**Selecting from crystals that contain titanium a crystal with a wanted density of states near the Fermi level**

Exercise: which of 10 crystals that contain titanium has a density of states near the Fermi level of 1.054 states/eV per atom, within 0.050 states/eV per atom? The density of states near the Fermi level is calculated with PBEsol in VASP 6.6.1, one candidate at a time. Start from volume per atom, known for each candidate from earlier calculations.

```
candidate  structure  volume per atom (Å³)
TiWC            P3m1                 12.31
TiCrN2        P4/mmm                  8.93
TiCu2Pd       P4/mmm                 13.41
Ti2Si3Ge          C2                 14.22
TiMo3         P4/mmm                 15.26
K2TiMoO6      P4/mmm                 11.95
TiAlWMo        F-43m                 15.29
Hf3TiC4       P4/mmm                 11.70
TiMo3N4         R-3m                  9.70
Ti3W            R-3m                 15.88
```

Guide: in earlier results for crystals that contain titanium, the density of states near the Fermi level is mostly higher where the volume per atom is larger. The search begins with Ti2Si3Ge, giving 0.365 states/eV per atom. Too low, so the next pick has a larger volume per atom: TiAlWMo, 15.29 Å³, giving 1.032 states/eV per atom. The search ends here: this crystal is the one sought, after two runs.